Goal of this workflow: among 11 crystals that contain molybdenum, find one whose formation energy is within 0.0300 eV/atom of -0.4367 eV/atom. The candidates are calculated one at a time in GPAW at the PBEsol level. Here is the mean nearest-neighbour distance for each candidate, as found in earlier calculations.

```
candidate              mean nearest-neighbour distance (Å)
MoP4 (C2/c)                                           2.24
TaW2Mo (Pmmm)                                         2.74
TaW2Mo2 (Cm)                                          2.73
MnMo (Cmmm)                                           2.55
Ti2Pd3MoGe3 (Amm2)                                    2.53
Ti2TaAl12Mo (P4/mmm)                                  2.69
TiMo (CsCl type)                                      2.71
NbMo (CsCl type)                                      2.76
Ti3Nb2MoN6 (P4/mmm)                                   2.11
TiTaCo9Mo (P4mm)                                      2.49
PdMoSi (half-Heusler)                                 2.54
```

For crystals that contain molybdenum, earlier calculations suggest that mean nearest-neighbour distance and formation energy tend to rise together. The choice of the next candidate follows this trend.

First up is Ti3Nb2MoN6. The calculation gives a formation energy of -1.3901 eV/atom.

Below target. Going to a larger mean nearest-neighbour distance, we calculate MnMo (2.55 Å) and get 0.1221 eV/atom.

Above target. Going to a smaller mean nearest-neighbour distance, we calculate MoP4 (2.24 Å) and get -0.4207 eV/atom.

This is the crystal we were looking for, and the search ends here.